The question is which strain along [001] under uniaxial stress gives MnNi3 (P4/mmm) a transverse strain of -0.493 %, with a tolerance of 0.060 %. PET-OMat-S calculations in UPET 0.3.1 settle it. The choice is limited to -1.6, -0.8, +0.8 and +1.6 %, since calculations are possible at these settings and at no others.

At -0.8 %, the first calculation gives 0.293 %.

It is known that a crystal that is stretched in one direction usually shrinks across it. Because the current value is too high, the next run used +1.6 % and obtained -0.523 %.

Since the result is within the tolerance, the search ends.